Goal: a volume per atom of 11.07 Å³ for Sc2AlInN4 (Cmmm), within 0.01 Å³, by choice of strain along [100] under uniaxial stress. The runs are done with MACE-MPA-0 in MACE. The calculations can be set up for the following settings and no others: -2, -1, 0, +1 and +2 %.

The search begins at 0 %, with a result of 11.17 Å³. It is known that stretching a crystal usually gives it more volume. The value so far is too high, so the next run uses −2 %, with a result of 11.05 Å³. The results at −2 % and 0 % lie on either side of the target. The run at −1 %, between them, yields 11.11 Å³. The search ends without a setting inside the tolerance. The results for −2 % and −1 %, which are neighbours, enclose the target of 11.07 Å³. Of these, −2 % comes closest with 11.05 Å³. Drawing a straight line between them gives about −1.7 % for the target.